To find the biaxial strain in the (10-10) plane that brings the mean nearest-neighbour distance of AlInS3 (P6_3/mmc) to 2.3910 Å within 0.0020 Å, a series of PBEsol calculations was run in VASP. Calculations are, however, available only at -2, -1, 0, +1 and +2 %, so the answer must be drawn from these settings alone.

At 0 %, the calculation yields 2.4154 Å. It is known that stretching a crystal usually moves its atoms apart. As the result obtained so far is too high, the search moves accordingly to −2 %, where the value is 2.3914 Å. With the target met to within the tolerance, nothing further is required.